Tuning the transverse strain of CaTiO3 (I4/mcm) by strain along [110] under uniaxial stress

Task: find the strain along [110] under uniaxial stress at which CaTiO3 (I4/mcm) has a transverse strain of 0.44 % ± 0.04 %, using rigid-ion Morse in LAMMPS. Runs can be done only at -1.5, -0.75, +0.75 and +1.5 %.

We start at -0.75 % and obtain 0.22 %. So far the result is too low, and a crystal that is stretched in one direction usually shrinks across it. The search therefore moves to -1.5 % and obtains 0.43 %. That meets the target 0.44 % within the tolerance. Search complete after two runs.